We look for the biaxial strain in the (10-10) plane at which GaN (wurtzite) has a density of 6.08 g/cm³ (to within 0.02 g/cm³), using PET-OMat-S in UPET. Runs can be performed at -2, -1, 0, +1 and +2 %, but not at any intermediate setting.

The first calculation, at 0 %, yields 5.91 g/cm³. The result so far is too low. Since stretching a crystal usually lowers its density, we move to −2 %, which gives 6.09 g/cm³. That result meets the target of 6.08 g/cm³ within the tolerance, and we stop after two runs.